# Dependence of the maximum zone-centre vibration frequency of Li3Sb (Fm-3m) on share of Sb replaced by Bi

Calculations with PBEsol in VASP are used to find the share of Sb replaced by Bi that gives Li3Sb (Fm-3m) a maximum zone-centre vibration frequency of 390 cm⁻¹, with a tolerance of 1 cm⁻¹. Runs are available at 0, 33.3, 66.7 and 100 % and at no intermediate or further settings.

The first calculation is done at 0 % and gives 404 cm⁻¹. With the first run at the edge of the range giving too high a value, the search could only move in one direction. 66.7 % was therefore used next and gave 390 cm⁻¹. This meets the target within the tolerance. The search stops here, with two runs made in total.